Among 12 crystals of space group Pm, we looked for one with a net spin moment per atom of 1.34 μB, within 0.05 μB. The net spin moment per atom was calculated with PBE in GPAW, candidate by candidate. A prior relaxation with PBEsol supplied the crystal structures.

Each candidate had a density of states near the Fermi level from previous calculations. These values are listed below.

| candidate | DOS within 0.2 eV of the Fermi level (states/eV per atom) |
|---|---|
| MnAl5Co2NiPt | 0.493 |
| Mn3CoB4 | 0.544 |
| V3PtSi4 | 0.851 |
| VPdPt2Si2Ge2 | 0.504 |
| Co6NiRu | 1.321 |
| Co2Ru2Si3Ge | 0.612 |
| MnAl5Co2AuPt | 0.437 |
| Al2CoNi | 0.636 |
| CrW3CN3 | 0.506 |
| Co3IrSi3Ge | 0.432 |
| Co6NiPd | 1.093 |
| Co6NiRh | 1.152 |

We relied on a trend seen in crystals of space group Pm. Where the density of states near the Fermi level was higher, the net spin moment per atom was mostly larger too. The next candidate was picked on that basis.

A first calculation on Co3IrSi3Ge gave a net spin moment per atom of 0.06 μB. This was too low. We picked Co6NiRh, with a higher density of states near the Fermi level of 1.152 states/eV per atom. The result was 1.39 μB. This was the one. It met the target of 1.34 μB, and the search ended after two runs.